This section determines the strain along [010] under uniaxial stress at which Co2NiPtSi4 (Pm) attains a volume per atom of 12.47 Å³, within 0.01 Å³, using PBEsol calculations carried out in VASP 6.6.1. Calculations are available at -2.4, -1.2, 0, +1.2 and +2.4 % and at no other settings.

A first calculation is made at -2.4 % and returns 12.34 Å³. It is known that stretching a crystal usually gives it more volume. Given a value that is too low, the search turns to 0 %, where the result is 12.39 Å³.

Drawing a straight line through the two latest points, one expects the target at roughly +3.8 %. At +2.4 %, the nearest setting available, the calculation gives 12.47 Å³. This lies within the tolerance of the target, and the search ends after three runs.